## Searching crystals that contain tellurium for a given band gap

Among 11 crystals that contain tellurium, I looked for one with a band gap of 0.67 eV, within 0.03 eV, calculating one at a time with optB88-vdW in CP2K. For the geometries, I used structures relaxed with r2SCAN.

Each candidate's mean atomic mass was known in advance:

```
candidate    structure  mean atomic mass (u)
Al2GaIn5Te8         C2                107.41
Zn3CdTe2Se2       Cmm2                 90.21
W5Te8             C2/m                149.23
Sr2MgTeO6        Fm-3m                 42.31
Zn4CdTe4Se         R3m                 96.33
Pb2TeS            R-3m                143.51
ZnPb2Te2Se        P3m1                135.66
Pt5Te4          P2_1/c                165.09
CuBiTeO         P4/nmm                104.03
Zn3CdTeSe3         R3m                 84.13
ZnCd4Te5           R3m                115.30
```

To choose, I relied on what earlier results show for crystals that contain tellurium: where the mean atomic mass is higher, the band gap is mostly smaller. First up was ZnPb2Te2Se, with a result of 0.43 eV. To bring the value up, I chose ZnCd4Te5, with a lower mean atomic mass of 115.30 u, and it gave 0.64 eV. This one fits, and the search ended after two runs.